Calculations with PBEsol in GPAW 26.7.0 are used to find the biaxial strain in the (0001) plane at which the density of Ru6SiGe2 (P-6) comes to 10.44 g/cm³, within 0.01 g/cm³. The available runs cover -1, -0.5, 0, +0.5 and +1 % and nothing in between.

Starting from 0 %, the calculation gives 10.39 g/cm³. It is known that stretching a crystal usually lowers its density. With the current value too low, the search moves to -1 % and obtains 10.50 g/cm³. A straight line through the last two runs reaches the target at about -0.45 %. The nearest available setting is -0.5 %, which gives 10.45 g/cm³. This result falls inside the tolerance, and the search stops here.